### Search over pressure for a target lattice parameter b of GeSn2N4 (Pm)

This search looks for the pressure at which GeSn2N4 (Pm) reaches a lattice parameter b of 3.257 Å, within 0.002 Å. I ran the calculations with PET-OMAD-S in UPET. In this setup, runs are possible only at 0, 2, 4 and 6 GPa.

I began with a run at 0 GPa, which gave 3.305 Å.

So far the result is too high. It is known that pressure usually shortens the lattice parameters. On that basis I continued with 2 GPa, which gave 3.288 Å.

From a straight line through the last two runs I expected the target near 5.6 GPa. The run at 6 GPa, the nearest setting, gave 3.256 Å.

The result lies within the tolerance of the target, so no further runs are needed.